This search looks for the biaxial strain in the (001) plane that brings the volume per atom of Si3GeO8 (C2/m) to 8.86 Å³, with a tolerance of 0.01 Å³, using rigid-ion Morse calculations run in LAMMPS. Only the settings 0, +0.8, +1.6 and +2.4 % were available for the runs.

At 0 %, the starting point, the result is 8.61 Å³. With the value too low, the choice of the next setting follows from the fact that stretching a crystal usually gives it more volume. Accordingly, +0.8 % is tried next, and it yields 8.69 Å³. Drawing a straight line through the two most recent points gives roughly +2.50 % for the target. The closest setting we can use is +2.4 %, and it yields 8.86 Å³. The search is therefore complete after three runs.